### Searching crystals that contain titanium for a wanted formation energy

Target: a formation energy of -0.826 eV/atom, within 0.040 eV/atom, among 10 crystals that contain titanium. Each candidate is calculated separately with PBE+D3(BJ) in VASP. From earlier calculations, the mean nearest-neighbour distance of each candidate is already known:

| candidate | structure | mean nearest-neighbour distance (Å) |
|---|---|---|
| TiWMo2S8 | P3m1 | 2.40 |
| LiTi3Se6 | P-3m1 | 2.55 |
| TiNbS4 | P3m1 | 2.44 |
| TiSn2SeS5 | P3m1 | 2.54 |
| TiBr3 | P-1 | 2.54 |
| TiW3Te2Se6 | Pmm2 | 2.57 |
| ZrHf2TiCl12 | P-31m | 2.49 |
| ZrTiS4 | P3m1 | 2.49 |
| HfTiN2Cl2 | Pmm2 | 2.20 |
| HfTiSeS3 | P3m1 | 2.50 |

Earlier results for crystals that contain titanium show that those with a larger mean nearest-neighbour distance mostly have a higher formation energy as well. That guides which candidate to try.

I started with ZrHf2TiCl12, which gives a formation energy of -1.824 eV/atom. Too low. Going to a larger mean nearest-neighbour distance, I picked TiW3Te2Se6 (2.57 Å), which gives -0.511 eV/atom. A straight line through the last two results puts the target at a mean nearest-neighbour distance of about 2.55 Å. Among the remaining candidates, LiTi3Se6 comes nearest, at 2.55 Å. It gives -1.191 eV/atom. Nothing found after three runs. The goal was -0.826 eV/atom, and the results point to a mean nearest-neighbour distance somewhere between 2.55 Å and 2.57 Å. No candidate left to try sits in that range. The nearest value came from TiW3Te2Se6, with -0.511 eV/atom.